Finding the biaxial strain in the (0001) plane that gives InGaZnO4 (R3m) a set strain normal to the plane

Find, with PBEsol in VASP 6.6.1, the biaxial strain in the (0001) plane that gives InGaZnO4 (R3m) a strain normal to the plane of 1.444 % within 0.200 %. Only the settings -2, -1, +1 and +2 % are available for runs.

Start at -2 %, which gives 1.912 %.

The current value is too high. As a crystal that is stretched in a plane usually gets thinner across it, -1 % is the setting to try next. It gives 0.963 %.

The search ends without a match. The results for -2 % and -1 % enclose 1.444 %, yet both miss the tolerance, -2 % being closer with 1.912 %. A straight line gives about -1.5 %.